# The electron affinity of sheets that contain chlorine and the search for a target value

Among 11 sheets that contain chlorine, the aim was to find one with an electron affinity of 4.8 eV, within 0.2 eV. Each candidate was calculated separately with r2SCAN in VASP 6.6.1. For the geometry, structures that had previously been relaxed with PBE+D3(BJ) were used.

Before the search, the band gap of each candidate was collected from earlier calculations:

| candidate | form | band gap (eV) |
|---|---|---|
| VCl3 | single layer | 0.6 |
| MgCdCl4 | single layer | 4.9 |
| AlClO | 3 layers | 6.7 |
| MgCl2 | single layer | 7.0 |
| NaBiCl4 | 2 layers | 3.1 |
| VClO | single layer | 0.2 |
| ZrNCl | 3 layers | 2.1 |
| CdCl2 | 4 layers | 4.3 |
| ZrTiN2Cl2 | 2 layers | 1.4 |
| MnPbI2Cl2 | 2 layers | 2.9 |
| LiGaCl4 | 3 layers | 3.8 |

Since earlier results for sheets that contain chlorine mostly paired a larger band gap with a smaller electron affinity, this was used to decide which candidate to try.

The first calculation was for LiGaCl4, and the result was 4.3 eV.

This was too low, so a crystal with a smaller band gap was chosen next: NaBiCl4, whose band gap was 3.1 eV. It gave 4.7 eV.

Since this was close enough to 4.8 eV, this crystal was the one looked for and the search ended after two runs.